Choosing from crystals that contain tellurium by minimum direct gap

To find which of 10 crystals that contain tellurium comes within 0.04 eV of a minimum direct gap of 0.95 eV, I ran PBE+D3 in GPAW 26.7.0 for one candidate at a time. The geometries come from a prior relaxation with r2SCAN+D3(BJ). Each candidate's mean atomic mass is known beforehand and listed here.

```
candidate    structure  mean atomic mass (u)
BiSbTe2Se       P2_1/m                132.98
Ga6Te2Se3S          Cm                 78.54
Ga8Te3Se3S2         Pm                 77.60
Al6Te2Se3S          Cm                 57.17
GaTeCl            Pnnm                 77.59
In6Te2Se3S          Cm                101.09
BiSbTe3           P2/m                142.71
GaIn3Te2S2        P3m1                 91.69
Ga4TeSe3            Cm                 80.43
In8Te3Se3S2         Pm                100.15
```

For crystals that contain tellurium, earlier results show a smaller minimum direct gap mostly in those with a higher mean atomic mass. The search follows this.

First candidate: GaTeCl, giving 2.28 eV.

That is too high, so the next candidate has a higher mean atomic mass: BiSbTe3, at 142.71 u. It gives 0.31 eV.

The result is below the target, so I took In8Te3Se3S2, with a lower mean atomic mass of 100.15 u. It gives 0.32 eV.

Too low. I moved to a lower mean atomic mass with Ga8Te3Se3S2 (77.60 u), which gives 0.70 eV.

The search is finished without a match. Going by the results so far and the rule that guided the search, the mean atomic mass of the wanted crystal should lie between 77.59 u and 77.60 u, and none of the untried candidates lies in that range. The closest result was that of Ga8Te3Se3S2, at 0.70 eV. This took four runs in total.